# Minimum direct gap across crystals of two elements

Question: which of 14 crystals of two elements has a minimum direct gap of 3.596 eV, within 0.200 eV? We calculate the minimum direct gap one candidate at a time, using PBE0 in VASP. We did not relax the structures again here. They had already been relaxed with PBEsol.

The table below gives the known mean atomic mass of each candidate.

| candidate | structure | mean atomic mass (u) |
|---|---|---|
| HfO2 | I4_1/amd | 70.16 |
| InP | wurtzite | 72.90 |
| AgI | wurtzite | 117.39 |
| MgO | rock salt | 20.15 |
| TiO2 | Pbcn | 26.62 |
| AlP | wurtzite | 28.98 |
| CuI | wurtzite | 95.22 |
| Na3Sb | P6_3/mmc | 47.68 |
| ZnSe | zinc blende | 72.18 |
| CeO2 | fluorite | 57.37 |
| BP | zinc blende | 20.89 |
| Mg3As2 | P-3m1 | 44.55 |
| Sb2O3 | Pccn | 58.30 |
| Si3N4 | Fd-3m | 20.04 |

For crystals of two elements, earlier results link mean atomic mass and minimum direct gap. As the mean atomic mass rises, the minimum direct gap usually falls. The choice follows that link.

For MgO, the first candidate, we get 7.142 eV. Too high. We move to a higher mean atomic mass and try InP (72.90 u). The result is 2.196 eV. Drawing a straight line through the last two results gives a mean atomic mass of about 57.97 u. We pick Sb2O3, whose mean atomic mass of 58.30 u is closest. It gives 3.672 eV. This is the crystal the search was after. It took three runs to find it.